### What pressure gives WMoTe4 (Cm) the volume per atom we are after

To find the pressure at which WMoTe4 (Cm) has a volume per atom of 24.39 Å³ (within 0.08 Å³), I did a series of PET-OMat-S+D3(BJ) runs with UPET. I should mention that I'm limited to 0, 1, 2, 3 and 4 GPa, and runs at any other setting aren't possible.

I started at 1 GPa, which gave 23.88 Å³. So far the value had come out too low. As pressure lowers the volume per atom, the sensible next step was 0 GPa, and that run gave 24.36 Å³. That falls within the tolerance, so no further runs were needed.